Which of 11 films that contain gallium has a surface energy of 0.80 J/m², within 0.06 J/m²? To answer this, the surface energy is computed for each candidate in turn, with PET-OMat-S+D3(BJ) in UPET 0.3.1. Values of mean nearest-neighbour distance from earlier calculations are available for all candidates and are given below.

```
candidate,crystal structure,film,mean nearest-neighbour distance (Å)
AlGa2Sb2As(100),Imm2,8.6 Å,2.561
GaIn5As6(010),Cm,19.4 Å,2.575
GaIn2SbAs2(100),Imm2,8.6 Å,2.564
AlGaCu2O4(11-20),P-3m1,5.9 Å,1.837
Ga3As2P(010),Imm2,6.0 Å,2.403
GaInAg2Se4(100),I-4,15.0 Å,2.479
GaIn2Sb3(100),I-4m2,9.0 Å,2.760
Ti2GaPt2Sb(110),I-42d,10.7 Å,2.553
GaP(11-20),wurtzite,3.8 Å,2.306
Li3Al2GaO6(010),C2/m,4.3 Å,1.864
AlGaB2N4(010),Cm,4.2 Å,1.575
```

Among films that contain gallium, earlier calculations indicate that those with a larger mean nearest-neighbour distance generally have a lower surface energy, and the selection was made on this basis.

AlGaCu2O4(11-20) is calculated first and gives 1.39 J/m². The result lies above the target, so GaP(11-20), whose mean nearest-neighbour distance is larger at 2.306 Å, is calculated next. It yields 0.81 J/m². As the result lies within the tolerance, the search ended with this crystal.